Target: a density of 1.47 g/cm³ for AlH3 (R-3c), within 0.01 g/cm³. The setting to vary is the pressure. All runs use PBE in GPAW. Settings are fixed in advance. They are 0, 1.5, 3 and 4.5 GPa, and runs are possible at these only.

First run: at 4.5 GPa, the value is 1.66 g/cm³.

So far the result is too high. Since pressure raises the density, the search moves to 1.5 GPa. That run gives 1.55 g/cm³.

The last two runs define a straight line. It meets the target near −0.7 GPa. The run is made at 0 GPa, the nearest setting, and gives 1.48 g/cm³.

That is close enough to 1.47 g/cm³. No further runs are needed.

Below is the full list of runs. The rows follow the order of the calculations.

| pressure (GPa) | density (g/cm³) |
|---|---|
| 4.5 | 1.66 |
| 1.5 | 1.55 |
| 0 | 1.48 |